### A set band gap sought among crystals that contain lanthanum

Calculations with PBEsol in VASP 6.6.1 were run on 9 crystals that contain lanthanum, one at a time, to find one whose band gap reached 3.057 eV within 0.090 eV.

Known from previous calculations, the mean nearest-neighbour distance of the candidates was as follows.

| candidate | structure | mean nearest-neighbour distance (Å) |
|---|---|---|
| LaZrN2 | R-3m | 2.36 |
| LaNiCu4 | Cmmm | 2.54 |
| LaFePO | P4/nmm | 2.27 |
| LaScCu2Te2O2 | P4mm | 2.41 |
| Li4La4Si5Ge | Cm | 2.69 |
| LaSc3Se6 | Imm2 | 2.65 |
| La2In2N3F3 | Pm | 2.21 |
| LaScAlBiO6 | P4_2/m | 2.03 |
| La2ScAlO6 | Cm | 2.02 |

Earlier results for crystals that contain lanthanum showed that those with a larger mean nearest-neighbour distance mostly had a smaller band gap. This guided the choice of candidates.

A first calculation on LaScCu2Te2O2 gave a band gap of 0.358 eV.

Too low, so a crystal with a smaller mean nearest-neighbour distance was taken next: La2ScAlO6 (mean nearest-neighbour distance 2.02 Å). It gave 3.100 eV.

That matched the target of 3.057 eV within the tolerance, and the search among crystals stopped here.